The question is at which biaxial strain in the plane normal to [001] the energy above the undeformed crystal of BN (zinc blende) reaches 15 meV/atom, within 2 meV/atom. This is answered by calculations with r2SCAN in the unnamed code. Runs can only be performed at the following settings: -3, -2.5, -2, -1.5, -1 and -0.5 %.

Starting at -2.5 %, the result is 22 meV/atom. The value so far is too high. Since the energy rises as the crystal is deformed further, the next run uses -2 %, which gives 14 meV/atom. That lies within the tolerance, and no further runs were needed.